Tl2CO3 (C2/m): choosing the biaxial strain in the (010) plane to reach a target volume per atom

The question here is at which biaxial strain in the (010) plane the volume per atom of Tl2CO3 (C2/m) reaches 17.59 Å³, within 0.05 Å³. We answer it with r2SCAN calculations in VASP. Keep in mind that calculations can be run only at 0, +1.5, +3 and +4.5 %, so the answer has to be one of these settings.

A first run at 0 % yields 17.30 Å³.

The result so far is too low, and stretching a crystal usually gives it more volume. On that basis the search continues with +1.5 %, which returns 17.62 Å³.

With this result inside the tolerance, the search is complete. It took two runs in total.

Interpolation between the runs puts exactly 17.59 Å³ at roughly +1.36 %.